Searching among crystals of two elements for a crystal with a given minimum direct gap

Question: which of these 11 crystals of two elements reaches a minimum direct gap of 0.903 eV, within 0.200 eV? I answer it by calculating candidates one by one with PBE in the unnamed plane-wave code.

Earlier calculations give the formation energy of each candidate, as listed below.

```
candidate          formation energy (eV/atom)
SiGe (R-3m)                             0.023
HfO2 (P4_2/nmc)                        −3.407
Mg3P2 (Pn-3m)                          −0.505
BeS (zinc blende)                      −1.075
AlN (zinc blende)                      −1.352
Si3Ge (P3m1)                            0.029
SiO2 (P3_121)                          −2.776
In2Te5 (I4/m)                          −0.228
B6P (R-3m)                             −0.297
SnC (wurtzite)                          0.750
Al2O3 (Pbcn)                           −2.889
```

In earlier results for crystals of two elements, the minimum direct gap is mostly smaller when the formation energy is higher. This tells me which candidate to try.

1. My first choice is HfO2, which gives 4.734 eV.
2. Too high. I move to a higher formation energy and choose BeS (−1.075 eV/atom), which gives 5.606 eV.
3. Contrary to the rule of thumb, BeS brings me further from the target. I note that the formation energy is not all that counts and carry on. To bring the value down I need a higher formation energy, so I calculate SnC (0.750 eV/atom) and find 0.804 eV.

That matches the target of 0.903 eV within the tolerance, so I stop here.